The aim is to find the strain along [110] under uniaxial stress at which Pt6PbSb (P4/mmm) has a volume per atom of 17.771 Å³, within 0.005 Å³. The volume per atom is calculated with RPBE in SIESTA 5.4.2. Calculations are available only at -1.5, -0.75, 0, +0.75 and +1.5 %.

At -1.5 %, the first run yields 17.719 Å³. It is known that stretching a crystal usually gives it more volume. With the value so far too low, the search moves to -0.75 %, which yields 17.745 Å³. Drawing a straight line through the last two results gives about 0.00 % for the target. We use 0 %, the nearest available setting, and obtain 17.771 Å³. The result lies within the tolerance, so the search stops here.